At what biaxial strain in the (001) plane does the volume per atom of Ge4TeSeS2 (Pm) reach 23.2 Å³, within 0.1 Å³? We answer this with rev-vdW-DF2 calculations in VASP. Keep the available settings in mind. They are -1, 0, +1 and +2 %, and nothing in between.

At 0 %, the first run gives 23.5 Å³. With the value too high, we look to what we know: stretching a crystal usually gives it more volume. This points to -1 %, which gives 23.2 Å³. This is close enough to the target of 23.2 Å³, and we stop after two runs.